### Strain along [1-100] under uniaxial stress as a means to set the volume per atom of MoSi2 (P6_222)

Using VASP with PBEsol, we search for the strain along [1-100] under uniaxial stress that brings the volume per atom of MoSi2 (P6_222) to 13.304 Å³ within 0.010 Å³. Calculations are available only at 0, +0.8, +1.6 and +2.4 %.

At 0 %, the result is 13.241 Å³.

With the value too low, the next step follows from physics: stretching a crystal usually gives it more volume. Hence +1.6 %, giving 13.373 Å³.

The linear estimate is about +0.76 %. Its nearest available setting, +0.8 %, returns 13.307 Å³.

This meets the target of 13.304 Å³ within tolerance, ending the search after three runs.